The search covers 16 crystals that contain yttrium, looking for one with a linear thermal expansion coefficient at 300 K of 20.18 ×10⁻⁶/K, within 0.70 ×10⁻⁶/K. Each candidate is calculated separately with PBEsol in VASP 6.6.1.

From earlier calculations, the bulk modulus of each candidate is already known:

| candidate | structure | bulk modulus (GPa) |
|---|---|---|
| LuYPt2Sb2 | P-4m2 | 113.3 |
| YIn2Cu3O6 | C2/m | 129.5 |
| YMg | CsCl type | 43.5 |
| NaYSe2 | R-3m | 41.5 |
| YPd2Pb | Heusler | 111.1 |
| LiYS2 | R-3m | 52.6 |
| Y3ScPt4Sb4 | P-43m | 113.7 |
| Y2ScAlN4 | R-3m | 192.3 |
| LaYV2O8 | I-4m2 | 125.2 |
| LuYP2O8 | I-4m2 | 151.7 |
| YScInN3 | P3m1 | 186.5 |
| YScTa2O8 | P2 | 133.2 |
| YPd2Sn | Heusler | 124.9 |
| YAlN2 | P3m1 | 139.9 |
| Y3Ag2Ir | P-3m1 | 96.2 |
| K3La2YTe6 | C2/m | 27.8 |

Earlier results for crystals that contain yttrium show that those with a higher bulk modulus mostly have a smaller linear thermal expansion coefficient at 300 K. This guides the choice of the next candidate.

First up is YScInN3, which gives 9.22 ×10⁻⁶/K. The result is too low. Aiming higher, we pick a candidate with a lower bulk modulus, namely YPd2Pb with 111.1 GPa, and obtain 20.65 ×10⁻⁶/K. This is the crystal the search was looking for, found after two runs.